The Debye temperature we want: a search through crystals that contain silicon

I search 13 crystals that contain silicon for a Debye temperature of 247 K, within 10 K. Each candidate gets its own PET-MAD-S 1.6 calculation in UPET. For each candidate, the mean atomic mass is already known. The table gives it.

| candidate | mean atomic mass (u) |
|---|---|
| TlSiP (R3m) | 87.8 |
| TaWSi2Ge2 (Amm2) | 94.4 |
| HfSi3Ge2C2 (Cmm2) | 54.0 |
| Zr3Si3N8 (R3) | 33.6 |
| NbV8MoSi6 (I-42m) | 47.8 |
| CdSiBi2 (P3m1) | 139.6 |
| Si4GePb (Imm2) | 65.4 |
| SiGe4Sn2Pb (Pm) | 95.4 |
| Pd2SiSn (Pmn2_1) | 89.9 |
| Si2SnC (P31m) | 46.7 |
| Si4Ge5Sn (I-4) | 59.4 |
| Hf2WMoSi4 (Pmm2) | 93.6 |
| CdSiAs2 (P3m1) | 72.6 |

Among crystals that contain silicon, a higher mean atomic mass mostly goes with a lower Debye temperature, according to earlier results. That guides which candidate I try.

My first calculation is for Si4GePb and gives 338 K.

Since the result lies above the target, I pick TlSiP, whose mean atomic mass is higher at 87.8 u. It gives 265 K.

Going by a straight line through the last two results, the target lies near a mean atomic mass of 93.3 u. The closest remaining candidate is Hf2WMoSi4, at 93.6 u, which gives 370 K.

Against the rule of thumb, Hf2WMoSi4 takes me further from the target. Clearly more than the mean atomic mass matters. Since the result lies above the target, I pick SiGe4Sn2Pb, whose mean atomic mass is higher at 95.4 u. It gives 247 K.

This lies within the tolerance, so the search ends with this crystal after four runs.